Search for a prescribed minimum direct gap among crystals of two elements

LDA calculations in GPAW 26.7.0, one candidate at a time, are used to find which of 14 crystals of two elements reaches a minimum direct gap of 3.060 eV within 0.100 eV. The table gives the known mean atomic mass of every candidate.

| candidate | structure | mean atomic mass (u) |
|---|---|---|
| Cs2Te | P6_3/mmc | 131 |
| TiO2 | C2/m | 27 |
| SiS2 | CdI2 type | 31 |
| BeS | wurtzite | 21 |
| Si2Sn | I-4m2 | 58 |
| AgH | wurtzite | 54 |
| Bi2O3 | Fd-3m | 93 |
| Si2Ge | Imm2 | 43 |
| ZnO | rock salt | 41 |
| Li3Sb | P6_3/mmc | 36 |
| BP | R-3m | 21 |
| K2Te | antifluorite | 69 |
| AlN | wurtzite | 20 |
| AlSb | wurtzite | 74 |

Among crystals of two elements, a higher mean atomic mass has mostly gone with a smaller minimum direct gap in earlier results, and this guides the search.

The calculation begins with SiS2 and yields 1.850 eV. Too low. A lower mean atomic mass is needed, so AlN (mean atomic mass 20 u) is calculated, giving 4.408 eV. Joining the last two results by a straight line gives a mean atomic mass of about 26 u for the target. TiO2, with 27 u, is nearest and gives 3.025 eV. This crystal is the one sought, and the search ends.